# Finding a target minimum direct gap among crystals of four elements

To find a crystal with a minimum direct gap of 3.2 eV, within 0.1 eV, candidates from a set of 8 crystals of four elements are calculated one by one. The calculations use mBJ in VASP. The calculations use structures that had first been relaxed with rev-vdW-DF2.

The following table shows the mean atomic mass of all candidates, known in advance.

```
candidate   structure  mean atomic mass (u)
TaPb2BiO6        Pmm2                  90.0
Sr2TaBiO6        Pmm2                  66.1
Ge2Sn2Se3S         Pm                  81.5
ZrHfPtSe6          R3                 104.3
HfPbCO           P3m1                 103.4
TaSn2BiO6        Pmm2                  72.3
WMoTe3S          P3m1                 115.8
ZrPtSnSe6          R3                  97.6
```

Within crystals of four elements, previous results show an opposite trend between the two properties: as the mean atomic mass increases, the minimum direct gap mostly decreases. The next candidate is chosen with this in mind.

For the first candidate, ZrHfPtSe6, the calculation gives 1.3 eV. To bring the result up, the search picks a crystal with a lower mean atomic mass: TaSn2BiO6 (72.3 u). It gives 2.7 eV. Too low, so the next choice is Sr2TaBiO6, whose mean atomic mass is lower (66.1 u). The result is 3.2 eV. This crystal meets the target of 3.2 eV, which ends the search.